The task is to find the biaxial strain in the (001) plane at which the effective electron mass of Ta2SbAsO8 (P1) reaches 1.880 mₑ, within 0.020 mₑ. We answer it with PBEsol calculations in VASP 6.6.1. Here the available settings are -1.5, -0.75, 0, +0.75 and +1.5 %, and results exist for no others.

At 0 %, the first run gives a value of 1.534 mₑ.
This is too low, and with a single run it is not clear which way to go, so a second run is made at +0.75 %. It gives 1.441 mₑ.
The direction was wrong. Going to the other side, to -0.75 %, yields 1.667 mₑ.
The linear estimate from the last two runs is about -2.16 %, so the next run is at the nearest available setting, -1.5 %. It gives 1.871 mₑ.
This is within the tolerance, so the search ends here after four runs.